**Identification of a crystal with a specified band gap among crystals that contain selenium**

Among 10 crystals that contain selenium, a crystal is sought whose band gap is 0.6 eV, to within 0.1 eV. For this purpose the band gap is calculated candidate by candidate with PBE using ABINIT 10.8.3. Prior to these calculations, the structures had been relaxed with PBEsol.

The mean atomic mass of each candidate is already known and is listed in the table below.

```
candidate	structure	mean atomic mass (u)
MgZnSeS	R3m	50
CdSe	rock salt	96
Hg2SeS	P3m1	128
ZnCd4Se3S2	Cm	82
KLuHf2Se6	Amm2	104
Zn2Cd2TeSe3	P3m1	90
Zn2SeS	P3m1	60
Cd2SeS	P3m1	84
Y4Se3	R-3m	85
MgCdSeS	R3m	62
```

For crystals that contain selenium, a higher mean atomic mass has mostly been found to go with a smaller band gap in earlier results, and the choice of the next candidate is guided accordingly.

For the first candidate, Zn2SeS, the calculation gives 1.5 eV.

A crystal with a higher mean atomic mass is needed because the last value is too high. The choice falls on KLuHf2Se6 (mean atomic mass 104 u), which gives 0.2 eV.

If the last two results are joined by a straight line, the target corresponds to a mean atomic mass of about 90 u. Among the remaining crystals, Zn2Cd2TeSe3, at 90 u, lies nearest. It yields 0.6 eV.

The result lies within the tolerance of the target, so this is the crystal that was looked for, and the search is concluded after three runs.